The target is a density of 6.142 g/cm³ for InBSbN (P3m1), with a tolerance of 0.010 g/cm³. The setting varied is biaxial strain in the (11-20) plane, and each point is calculated with PET-MAD-S 1.6 in UPET. The accessible settings are limited to -0.75, 0, +0.75 and +1.5 %.

Starting from +1.5 % gives 6.104 g/cm³. The current value is too low. It is known that stretching a crystal usually lowers its density. Accordingly, +0.75 % comes next and yields 6.174 g/cm³. The search ends without a match. The results at +0.75 % and +1.5 %, which are neighbours among the available settings, bracket 6.142 g/cm³, yet both fall outside the tolerance. +0.75 % comes closest, at 6.174 g/cm³. Linear interpolation puts the target near +1.09 %.